Finding the biaxial strain in the (001) plane that gives SiC (zinc blende) the wanted maximum zone-centre phonon frequency without LO shift

Let's find which biaxial strain in the (001) plane brings the maximum zone-centre phonon frequency without LO shift of SiC (zinc blende) to 802 cm⁻¹, within 2 cm⁻¹. The calculations use PBE in VASP 6.6.1. We can only run the calculation at a fixed set of settings, namely -3, -2, -1 and 0 %.

At -1 %, the first calculation comes out at 789 cm⁻¹.

That's too low, but one run doesn't tell us which way to go, so we try -2 % next. It gives 803 cm⁻¹. That is within the tolerance, so the search ends here, after two runs.